Which of 12 crystals that contain germanium has a shear modulus of 71.1 GPa, within 6.0 GPa? The shear modulus is calculated for one candidate at a time with MACE-MPA-0 in MACE 0.3.16. The following values of volume per atom come from earlier calculations on the candidates.

| candidate | structure | volume per atom (Å³) |
|---|---|---|
| Fe2GeSeS2 | Pc | 14.58 |
| W2Si3Ge | Amm2 | 13.91 |
| BaCuGe3 | Fmm2 | 22.04 |
| Si5GeC4 | I-4m2 | 12.16 |
| Ru3OsGeSn3 | P1 | 16.68 |
| WGe2PbO8 | Cmm2 | 11.69 |
| Cd2GeO4 | I-42d | 15.07 |
| VGeO4 | Cmmm | 10.08 |
| SiGePbC | I2_12_12_1 | 19.25 |
| GdGaGe | P-6m2 | 21.20 |
| W3Si4Ge2 | Fmm2 | 14.06 |
| V4Ni4Si3Ge | Pm | 12.41 |

In earlier results for crystals that contain germanium, those with a larger volume per atom mostly had a lower shear modulus. This trend is used to decide which candidate to try next. We start with GdGaGe. Its shear modulus comes out as 45.7 GPa. Because the last result falls short of the target, Ru3OsGeSn3 is taken next for its smaller volume per atom of 16.68 Å³. Its result is 74.5 GPa. This crystal is the one that was looked for, so the search ends here.